Tuning the pressure of Sr (fcc) by volume per atom

The aim was to find the volume per atom at which the pressure of Sr (fcc) reached -1.1 GPa, within 0.1 GPa. This was done with RPBE calculations in VASP. The calculations were restricted to the settings 51.419, 53.756, 56.093, 60.768 and 65.442 Å³, and no other values were accessible.

Starting at 60.768 Å³, the first result was -0.4 GPa.

The result up to this point had been too high. As a smaller volume means a higher pressure, 65.442 Å³ lay on the side that should correct this, and it gave -1.0 GPa.

The result lay within the tolerance of the target, so the search for -1.1 GPa was complete after two runs.